Here the question is at which biaxial strain in the (0001) plane the mean nearest-neighbour distance of MnSe (NiAs type) comes to 2.708 Å (within 0.003 Å). Calculations with PBE in VASP provide the answer. Runs are available at 0, +1, +2 and +3 % and at no other settings.

A first run at 0 % returns 2.677 Å. The value so far is too low. Since stretching a crystal usually moves its atoms apart, the next run moved to +1 %, which gave 2.688 Å.

Following a straight line through the two most recent runs, we expect the target around +2.8 %. At +3 %, the nearest available setting, we obtain 2.713 Å. The target lies between the results at +1 % and +3 %, so we ran next at +2 %, between the two. It gives 2.700 Å. We could not find a setting within the tolerance of the target. The neighbouring settings +2 % and +3 % give results on either side of 2.708 Å, and +3 % is the closer one at 2.713 Å. A linear estimate between them reaches the target near +2.6 %.